# Which biaxial strain in its plane brings TiSnSe4 (single layer) to the wanted film height?

At which biaxial strain in its plane does the film height of TiSnSe4 (single layer) come to 3.133 Å, within 0.005 Å? We run PET-MAD-S 1.6 calculations in UPET to find out. At present the workflow accepts just the settings -1.6, -0.8, 0, +0.8 and +1.6 %.

Our first run uses 0 % and returns 3.108 Å. This is too low, and one run does not show which way to go, so we make a second run at +0.8 %. It gives 3.083 Å. A straight line through the last two runs reaches the target at about -0.80 %. The nearest available setting is -0.8 %, and it gives 3.134 Å. The result matches 3.133 Å within the tolerance, and the search stops after three runs.